### Determination of the pressure that yields a prescribed band gap in ZnGa4HgS8 (C2)

Calculations with HSE06@PBE in GPAW are used to find the pressure for which ZnGa4HgS8 (C2) attains a band gap of 2.574 eV, to within 0.010 eV. The calculations were carried out on structures that had already been relaxed with PBE. The settings considered here are restricted to 0, 1.5, 3 and 6 GPa.

Starting at 3 GPa, the calculation gives 2.751 eV. Since the value is too high and the direction of change is not yet known, a second calculation is carried out at 6 GPa, yielding 2.867 eV. A straight line through the last two runs reaches the target at about -1.6 GPa. The nearest available setting, 0 GPa, gives 2.579 eV. This lies within the tolerance, and the search was concluded after three runs.